Tuning the minimum direct gap of GaS (P6_3/mmc) by biaxial strain in the (0001) plane

This search seeks the biaxial strain in the (0001) plane for which GaS (P6_3/mmc) has a minimum direct gap of 1.381 eV, with a tolerance of 0.040 eV. Each run is a PBE+D3(BJ) calculation performed in GPAW. Within this study, a crystal can be evaluated at -1, 0, +1 and +2 % only.

A first calculation is made at 0 % and returns 1.591 eV.

This is above the target, and a single run does not show in which direction to move. A second run is therefore made at -1 %, giving 1.832 eV.

A straight line through the last two results reaches the target at about +0.9 %. The nearest available setting, +1 %, gives 1.354 eV.

With this result inside the tolerance, the search is complete after three runs.